**Target density for LaScAlBiO6 (R3): search over strain along [1-100] under uniaxial stress**

We search for the strain along [1-100] under uniaxial stress that brings the density of LaScAlBiO6 (R3) to 6.456 g/cm³, allowing 0.004 g/cm³, using PBE in VASP 6.6.1. The available runs cover -3.6, -2.4, -1.2 and 0 % and no other settings.

The search begins at 0 %, which gives 6.397 g/cm³. Setting −2.4 % is tried next and gives 6.457 g/cm³. The choice follows from the last result being too low, since stretching a crystal usually lowers its density. With this, the target is met and the search is complete.